### Screening crystals that contain aluminium for a target formation energy

Using PBEsol in VASP, candidates from 8 crystals that contain aluminium are calculated one after another to find a formation energy of -0.1742 eV/atom, within 0.0200 eV/atom. The table below lists the volume per atom for each candidate, taken from earlier calculations.

| candidate | volume per atom (Å³) |
|---|---|
| GaAlSb2 (F-43m) | 28.953 |
| Al4Sb3As (P-43m) | 27.632 |
| NbAlCN (P4/mmm) | 10.033 |
| AlCo2Cu2 (Imm2) | 11.357 |
| LuMgAl3In3 (P-4m2) | 20.503 |
| AlCuW2O8 (C2/c) | 10.386 |
| Al2GaP3 (I-4m2) | 20.358 |
| AlB6Sb3N4 (Cm) | 12.058 |

In earlier results for crystals that contain aluminium, the formation energy is mostly higher where the volume per atom is larger. This is used to choose the next candidate.

First in line is GaAlSb2, whose formation energy is -0.1114 eV/atom. This is too high, so a crystal with a smaller volume per atom is next: Al4Sb3As, with 27.632 Å³. It gives -0.1684 eV/atom. Its value matches the target of -0.1742 eV/atom within the tolerance, so the search ends here.